### Tuning the density of Cu3Ag9Sn4 (Pm) by biaxial strain in the (010) plane

Calculations with SevenNet-0 in SevenNet serve to establish the biaxial strain in the (010) plane at which Cu3Ag9Sn4 (Pm) attains a density of 9.39 g/cm³, within 0.01 g/cm³. The available runs are restricted to the settings -4.5, -3, -1.5 and 0 %.

At 0 %, the first run yields 9.31 g/cm³.

It is known that stretching a crystal usually lowers its density. With the present value too low, the appropriate next setting is -3 %, and it gives 9.46 g/cm³.

A straight line through the last two runs reaches the target at about -1.6 %. The nearest available setting is -1.5 %, which gives 9.39 g/cm³.

The value is within the tolerance of the target, so the search stops here, after three runs in total.